Among 12 crystals of space group P-3m1, the aim is to find one whose c-axis lattice thermal conductivity at 300 K is 13.92 W/(m K), within 0.50 W/(m K). Each candidate is calculated in turn with PET-OMat-S using UPET 0.3.1.

Already available for all candidates is the mean atomic mass, listed here:

```
candidate,mean atomic mass (u)
AlIn2N3,50
CaCd2P2,65
SiGe3,61
SrCd2P2,75
SrZn2As2,74
MgAl2C2,20
BaCaLi2Sb2,72
La2S3,75
La2O3,65
SrCd2As2,92
SrMg2Bi2,111
MgPb2Se3,113
```

In earlier results for crystals of space group P-3m1, mean atomic mass and c-axis lattice thermal conductivity at 300 K have mostly moved in opposite directions, a higher mean atomic mass going with a lower c-axis lattice thermal conductivity at 300 K. This helps decide which candidate to try.

For the first candidate, SrCd2As2, the result is 1.72 W/(m K). The result is below the target. The next candidate, AlIn2N3, has a lower mean atomic mass of 50 u and gives 5.27 W/(m K). That is too low, so a crystal with a lower mean atomic mass comes next: MgAl2C2, whose mean atomic mass is 20 u. It gives 14.24 W/(m K). This crystal is the one that was looked for, so the search ends after three runs.